# Matching a wanted surface energy within a set of films that contain aluminium

Among 9 films that contain aluminium, we look for one with a surface energy of 1.29 J/m², to within 0.02 J/m². Calculations use EAM in LAMMPS, one candidate per run.

From earlier calculations, the mean nearest-neighbour distance of each candidate is already known:

| candidate | crystal structure | film | mean nearest-neighbour distance (Å) |
|---|---|---|---|
| Al6Ag(100) | C2/m | 8.7 Å | 2.759 |
| AlFeCo2(110) | P4/mmm | 8.1 Å | 2.459 |
| AlFe2Co3(110) | P4/mmm | 4.0 Å | 2.436 |
| AlNiCu2(11-20) | P3m1 | 6.7 Å | 2.519 |
| Al3Cu4(100) | C2/m | 4.2 Å | 2.539 |
| AlCu3Pt4(100) | I4/mmm | 3.9 Å | 2.589 |
| AlAg(10-10) | R-3m | 6.7 Å | 2.773 |
| AlPt(110) | P4/mmm | 6.8 Å | 2.654 |
| Al2CuAg(100) | Imm2 | 7.3 Å | 2.675 |

The choice is guided by earlier results for films that contain aluminium, where a larger mean nearest-neighbour distance mostly went along with a lower surface energy.

The calculation for AlCu3Pt4(100), our first candidate, gives a surface energy of 2.36 J/m².

The last value is too high. A larger mean nearest-neighbour distance points to Al6Ag(100), at 2.759 Å, which gives 1.10 J/m².

The result is below the target, which points to a crystal with a smaller mean nearest-neighbour distance. For Al2CuAg(100), with a mean nearest-neighbour distance of 2.675 Å, the value obtained is 1.28 J/m².

That matches the target within the tolerance. This crystal is the one we were looking for.